The search concerns Nb2C (Pnma) and asks which strain along [010] under uniaxial stress brings its mean nearest-neighbour distance to 2.152 Å, within 0.001 Å. The answer is obtained from PBEsol calculations in GPAW. Calculations are available only at -1.6, -0.8, 0, +0.8 and +1.6 %.

A first calculation at +0.8 % yields 2.169 Å. The value obtained so far is too high. Since stretching a crystal usually moves its atoms apart, the next setting is −0.8 %, which gives 2.158 Å. The last two results, joined by a straight line, point to about −1.67 %. The nearest available setting is used, at −1.6 %, and gives 2.152 Å. With this result inside the tolerance, the search is complete after three runs.